# Searching among crystals of space group P-3m1 for a chosen minimum direct gap

The task is to find which of 9 crystals of space group P-3m1 has a minimum direct gap of 2.54 eV, give or take 0.20 eV. Each candidate is calculated in turn with G0W0@LDA, using ABINIT. The crystal structures used here had been relaxed beforehand with a different method, PBE+D3(BJ).

The mean atomic mass needs no new calculation, since it is known for every candidate. Here it is.

| candidate | mean atomic mass (u) |
|---|---|
| ZrHfS4 | 66.33 |
| CaH2O2 | 14.82 |
| GeO2 | 34.88 |
| ZrSnS4 | 56.36 |
| MgH2O2 | 11.66 |
| MoSeS | 68.99 |
| TiSnS4 | 49.14 |
| In2S3 | 65.16 |
| MoTeS | 85.20 |

The choice of candidates is guided by what earlier results show for crystals of space group P-3m1: a higher mean atomic mass usually comes with a smaller minimum direct gap.

For MoSeS, tried first, the minimum direct gap is 1.99 eV. Since the value falls short, the search moves to ZrHfS4, whose mean atomic mass of 66.33 u is lower. It gives 2.46 eV. This result is within the tolerance, and so this crystal is the answer to the search.